### Locating a specified band gap among crystals of three elements

Among 11 crystals of three elements, one with a band gap of 5.512 eV, within 0.200 eV, is sought. Calculations use HSE06 in VASP, one candidate per run.

Candidate formation energies from earlier calculations are tabulated below.

| candidate | structure | formation energy (eV/atom) |
|---|---|---|
| Mg6SeS5 | P-62m | -1.510 |
| NaAlTe2 | I-42d | -0.821 |
| SrNiO3 | P6_3mc | -1.747 |
| LaNbO4 | C2/c | -3.342 |
| BaNiF6 | R-3m | -2.602 |
| ZnPb4Te5 | C2/m | -0.403 |
| Mg5CdO6 | P-6m2 | -2.437 |
| GaCuSe2 | R-3m | -0.382 |
| Ba4ClF7 | Pm | -3.810 |
| SrSnO3 | R-3c | -2.313 |
| NaNbO3 | P4mm | -2.633 |

Guide for crystals of three elements: a higher formation energy mostly means a smaller band gap, according to earlier results.

SrSnO3 is calculated first. Its band gap is 3.554 eV.

Since the value falls short of the target, LaNbO4 is chosen next for its lower formation energy of -3.342 eV/atom. Result: 5.501 eV.

This is the crystal sought, and the search ends.